At which thickness of a film with (10-10) faces the band gap of NaLaTe2 (R-3m) reaches 2.157 eV, within 0.050 eV, is determined below by a series of HSE06@PBE calculations in GPAW 26.7.0. Before these calculations, all structures were relaxed with r2SCAN. The available runs are restricted to the settings 4, 5.3, 6.6 and 7.9 Å.

A first calculation at 4 Å gives 1.691 eV. Because the initial run was made at the extreme setting and its value was too low, the search could continue in one direction only. At 6.6 Å the value is 2.177 eV. This meets the target within the tolerance, and the search is concluded.